At which biaxial strain in the (0001) plane does the in-plane stress of RbLaS2 (R-3m) come to -1.003 GPa, within 0.200 GPa? Calculations with WC in SIESTA 5.4.2 answer this. The settings that can be run are -2, -1, +1 and +2 %, and nothing in between.

We start at -2 % and obtain -1.794 GPa. So far the result is too low, and it is known that more stretching needs more tensile stress. The search therefore continues with -1 % and obtains -0.885 GPa. This result lies within the tolerance, and the search ends here.